To find the pressure giving AlRu (CsCl type) a melting point of 2784.26 K (tolerance 30.00 K), a series of r2SCAN calculations was carried out in VASP 6.6.1. Melting points come from a machine-learned potential, with a correction to r2SCAN. Results can only be obtained for 0, 3, 6 and 12 GPa.

A first run at 6 GPa yields 2943.57 K. As the result is too high and the direction is not yet known, a further run is made at 3 GPa. This gives 2768.99 K. That is close enough to the target of 2784.26 K, and the search stops after two runs. By interpolation, a value of exactly 2784.26 K corresponds to about 3.26 GPa.